**Tuning the electron affinity of TaVO5 (Pmn2_1) by changing the thickness of a film with (100) faces**

Suppose we need the electron affinity of TaVO5 (Pmn2_1) to be 4.798 eV, to within 0.010 eV. At which thickness of a film with (100) faces does that happen? Calculations with PBE in Quantum ESPRESSO can tell us. In this tutorial, the only settings we can run are 3.8, 5.6, 7.5 and 9.4 Å.

At 9.4 Å, the first run comes out at 4.934 eV. At this point the search has one direction open: the first run used an end setting and its value was too high. So 5.6 Å is next, and it gives 4.797 eV. Since this lies within the tolerance, no further runs are needed.